PET-MAD-S 1.6 calculations in UPET, done one candidate at a time, are used to find which of 11 crystals that contain tantalum has a mean nearest-neighbour distance within 0.030 Å of 2.771 Å. The table gives the known mean atomic mass of every candidate.

| candidate | mean atomic mass (u) |
|---|---|
| Hf2TaNbN4 (P3m1) | 86 |
| Ta3V7Ge6 (P-62m) | 83 |
| Hf3TaSiC (Aem2) | 126 |
| TiTaNb5N7 (I4mm) | 57 |
| TaRuN2 (P-6) | 78 |
| TaNbC (P3m1) | 95 |
| Ta4V3C7 (R-3m) | 69 |
| TaNbSi4 (P2) | 64 |
| Li2TaCo3O8 (R-3m) | 36 |
| TaPd8 (I4/mmm) | 115 |
| TaMo (Cmmm) | 138 |

Among crystals that contain tantalum, a higher mean atomic mass has mostly gone with a larger mean nearest-neighbour distance in earlier results. This guides which candidate to try next.

First, TiTaNb5N7 is calculated, with a result of 2.162 Å. The result lies below the target, so we pick Hf3TaSiC, whose mean atomic mass of 126 u is higher. Its result is 2.516 Å. The value is too low. TaMo, whose mean atomic mass is higher at 138 u, comes next and gives 2.775 Å. The result is within the tolerance, so this is the crystal we were looking for.